This memo records a search for the strain along [001] under uniaxial stress at which Al3Sb2As (Cmcm) has a volume per atom of 21.263 Å³, within 0.020 Å³, using PBEsol in VASP 6.6.1. The set of permitted settings is -2.4, -1.2, 0, +1.2 and +2.4 %. Runs outside this set are not possible.

A first calculation at 0 % returns 21.429 Å³. The current value is too high. Since stretching a crystal usually gives it more volume, the next run uses −1.2 %. It gives 21.345 Å³. From a straight line through the two latest results, the target falls at roughly −2.4 %. The closest available setting is −2.4 %. It yields 21.252 Å³. This satisfies the tolerance, so no further runs are needed. Total: three runs.